This report tracks a search: we vary the biaxial strain in the (100) plane for SrAl4 (I4/mmm) until its mean nearest-neighbour distance reaches 2.8197 Å within 0.0020 Å, calculating with r2SCAN in VASP. At present the workflow accepts just the settings -0.8, 0, +0.8 and +1.6 %.

The first result is 2.7988 Å, at 0 %. The current value is too low, and stretching a crystal usually moves its atoms apart. The next run therefore uses +1.6 % and returns 2.8197 Å. The value is close enough to 2.8197 Å, so no further runs follow.